Search over 14 sheets that contain germanium. Target minimum direct gap: 2.00 eV within 0.08 eV. Each candidate is a separate rVV10 calculation in the unnamed code. For each candidate, the mean nearest-neighbour distance is already known from earlier calculations. The values are:

| candidate | form | mean nearest-neighbour distance (Å) |
|---|---|---|
| GeBi2Te2S2 | 2 layers | 2.8897 |
| Ge3SnI8 | single layer | 3.0820 |
| GeSe | 4 layers | 2.6062 |
| InGe2SbS5 | single layer | 2.6917 |
| GeSnSb4Se8 | single layer | 2.8552 |
| TiGeTe6 | single layer | 2.8345 |
| GeS | 3 layers | 2.4741 |
| MgGeSn2O4 | 2 layers | 2.0628 |
| TiGeO3 | 2 layers | 1.9290 |
| Ge4NClF4 | single layer | 1.9991 |
| GeBi2Te4 | 2 layers | 3.0697 |
| InGeTe3 | single layer | 2.6868 |
| GeSnS2 | 3 layers | 2.5344 |
| Ge2BrN | 2 layers | 2.1997 |

Guide for this search: among sheets that contain germanium, those with a larger mean nearest-neighbour distance mostly have a smaller minimum direct gap. This comes from earlier results.

The search starts with GeBi2Te2S2, which gives 0.38 eV. That is too low. Next comes a crystal with a smaller mean nearest-neighbour distance: MgGeSn2O4, at 2.0628 Å. It gives 1.72 eV. Too low. So the next pick has a smaller mean nearest-neighbour distance. TiGeO3, with 1.9290 Å, gives 1.96 eV. This is the crystal the search was for. The search ends.